This section describes a search for the share of Ga replaced by In at which the calculated lattice parameter a of GaAs (zinc blende) equals 5.937 Å within 0.020 Å. All runs used LDA as implemented in CP2K 2026.2. Runs are available at 0, 25, 50, 75 and 100 % and at no other settings.

The initial setting of 50 % results in 5.837 Å.

This is too low, and since a single run does not indicate which direction to take, a second run was performed at 25 %. It gives 5.729 Å.

A linear estimate based on the last two points places the target near 73 %. We therefore ran at 75 %, the closest setting available, and obtained 5.942 Å.

With the target of 5.937 Å now matched within the tolerance, the search ends after three runs.